This search determines which of 11 single layers reaches an effective electron mass of 0.105 mₑ within 0.020 mₑ. The effective electron mass is obtained with PBEsol in GPAW 26.7.0, for one candidate per run.

Earlier calculations give the following values of minimum direct gap for the candidates.

| candidate | minimum direct gap (eV) |
|---|---|
| CdSnS2 | 2.1 |
| Bi2Te2S | 1.3 |
| SrBiO2F | 1.4 |
| In4TeSeS2 | 1.2 |
| Sc2Sb2Te2SeS3 | 1.2 |
| CdPbBr4 | 3.4 |
| PbBr2 | 3.1 |
| LiNbCl6 | 2.2 |
| BaIn2Te4 | 0.8 |
| SrIBr | 4.5 |
| PbSb2Te4 | 1.0 |

Earlier results for single layers show that those with a larger minimum direct gap mostly have a larger effective electron mass. This guides the choice of candidates. The search begins with CdSnS2, which gives 0.359 mₑ. To lower the result, SrBiO2F is chosen, whose minimum direct gap is smaller (1.4 eV). Its value is 0.202 mₑ. The two most recent results, on a straight line, reach the target at a minimum direct gap of approximately 1.0 eV. Calculated next: PbSb2Te4 (1.0 eV), with 0.091 mₑ. The result agrees with the target of 0.105 mₑ within the tolerance. This crystal is therefore the one sought, found after three runs.